Question: what pressure gives SiC (P6_3mc) a lattice parameter c of 9.87 Å, within 0.01 Å? Runs at several settings with PBE+D3(BJ) in GPAW answer it. Possible runs are restricted to the settings 0, 5, 10 and 15 GPa.

The first run, at 5 GPa, gives 10.00 Å. So far the result is too high. From physics we know that pressure usually shortens the lattice parameters. Following that, the next run is at 10 GPa, which gives 9.93 Å. A straight line through the last two runs reaches the target at about 14.3 GPa. The nearest available setting is 15 GPa, which gives 9.87 Å. With this, the target 9.87 Å is met within the tolerance. The search is complete.